## Finding a crystal of the desired Debye temperature among crystals of four elements

We looked for a crystal with a Debye temperature of 615 K, within 10 K, among 9 crystals of four elements. Each candidate was calculated in turn with PW91 in SIESTA 5.4.2. For each candidate, the volume per atom was available from previous calculations, as the table shows.

| candidate | volume per atom (Å³) |
|---|---|
| TiWCN (R3m) | 10.25 |
| MgCdAsCl (P-6m2) | 26.51 |
| ScV2BrN2 (P-6m2) | 13.21 |
| Sr2NbSnO6 (P4/mmm) | 14.16 |
| Ag2ReTcO8 (I-4) | 14.12 |
| Li2TiWO6 (R3) | 10.89 |
| LuZnAlPd (F-43m) | 17.38 |
| YAlIn2N4 (Cmmm) | 12.50 |
| BaCaTi2O6 (P4mm) | 12.62 |

Earlier results for crystals of four elements had shown that those with a larger volume per atom mostly had a lower Debye temperature, and this guided the choice. For ScV2BrN2, the first candidate, the Debye temperature was 469 K. This was too low, so a crystal with a smaller volume per atom was taken next: Li2TiWO6, whose volume per atom was 10.89 Å³. It gave 443 K. Against expectation, the result for Li2TiWO6 lay further from the target, showing that the volume per atom was not all that counted. Further candidates followed. As the value was below the target, TiWCN was calculated next, having a smaller volume per atom, 10.25 Å³. It gave 610 K. This crystal was therefore the one sought, and the search ended after three runs.